At which biaxial strain in the (010) plane does the volume per atom of Mg2Zn2CdTe5 (Imm2) reach 31.58 Å³, within 0.06 Å³? This is determined here through r2SCAN calculations in the unnamed code. Calculations are available only at the following settings: -1.5, -0.75, 0, +0.75 and +1.5 %.

The first run, at 0 %, gives 31.90 Å³. At this stage the result is too high. It is known that stretching a crystal usually gives it more volume. The search therefore moves to −0.75 %, where the value is 31.62 Å³. The value is sufficiently close to the target of 31.58 Å³, and the search is complete after two runs.